Our goal is a density of 6.22 g/cm³, within 0.20 g/cm³, and the candidates are 11 crystals that contain germanium. Each is calculated separately with SevenNet-0 using SevenNet 0.13.0.

The mean atomic mass is already known for every candidate, and the table below lists it.

| candidate | mean atomic mass (u) |
|---|---|
| Si5GeC6 (P3m1) | 23.76 |
| SrZn2Ge2 (I4/mmm) | 72.73 |
| SiGeO4 (P3) | 27.45 |
| Ni4Si3Ge (R3) | 48.96 |
| Hf2GeSnO8 (P2/m) | 56.36 |
| ZrHf2GeO8 (I-42m) | 54.07 |
| HfSi2GeO8 (Pmmm) | 36.27 |
| Hf2GeO6 (I4/mmm) | 58.40 |
| W2Si3Ge (C2/m) | 87.43 |
| Nb2GeC (R-3m) | 67.61 |
| MgGe2PbN4 (Cm) | 54.10 |

Earlier results for crystals that contain germanium show that those with a higher mean atomic mass mostly have a higher density as well. This trend guides the choice of which candidate to try next. The first candidate is W2Si3Ge, and its density comes out as 10.26 g/cm³. Being above the target, the result points toward a lower mean atomic mass, so we calculate ZrHf2GeO8 (54.07 u) and find 8.05 g/cm³. A straight line through the last two results puts the target at a mean atomic mass of about 26.45 u. Of the candidates left, SiGeO4 comes nearest, at 27.45 u, and it gives 2.66 g/cm³. The linear estimate based on the two most recent results is a mean atomic mass of about 45.03 u. Ni4Si3Ge comes closest among the remaining crystals, at 48.96 u, and gives 6.88 g/cm³. That result is too high, so a crystal with a lower mean atomic mass comes next: HfSi2GeO8, whose mean atomic mass is 36.27 u. It gives 6.23 g/cm³. With that, the search is over, since this crystal matches the target within the tolerance after five runs.